The question for NbP (I4_1md) is at which pressure its shear modulus reaches 120.2 GPa, within 0.6 GPa. We answer it with PBEsol calculations in VASP 6.6.1. It is worth keeping in mind that the runs are limited to a fixed set of settings, namely 0, 3, 6 and 12 GPa.

The search begins at 0 GPa, where the value is 114.0 GPa. Since the first run, made at the end of the range, gave a value that was too low, every setting that could raise it lies on the same side. We take 3 GPa next and find 117.4 GPa. From a straight line through the two latest points, the target should lie near 5.5 GPa. The closest setting available, 6 GPa, yields 120.5 GPa. This agrees with the target within the tolerance, which concludes the search.